The search concerns which of 10 crystals of space group P4/mmm has a density of 9.6 g/cm³ to within 0.3 g/cm³. Candidates are evaluated one by one using PBEsol in the unnamed plane-wave code.

The candidates are listed below together with their known mean atomic masses.

```
candidate	mean atomic mass (u)
LiMg6CrO8	20.80
InCu2Au	109.72
Ti2AlCu	46.57
ZnNiCu2	62.79
TaAlCu2	83.76
MgCoNi2C	42.53
Pt2B	133.66
CoMo	77.44
InNi2Cu	73.94
SrTi2PbO6	48.65
```

For crystals of space group P4/mmm, it is known from earlier results that the density is mostly higher where the mean atomic mass is higher. This relation is applied when candidates are chosen.

A value of 17.4 g/cm³ is obtained for Pt2B, the first candidate. A lower mean atomic mass is sought next because the value is too high, and ZnNiCu2, with a mean atomic mass of 62.79 u, gives 9.1 g/cm³. A linear estimate from the last two results puts the target near a mean atomic mass of 67.06 u. The nearest remaining candidate, InNi2Cu, with 73.94 u, yields 9.6 g/cm³. The target of 9.6 g/cm³ is thus met by this crystal, and no further candidates were examined.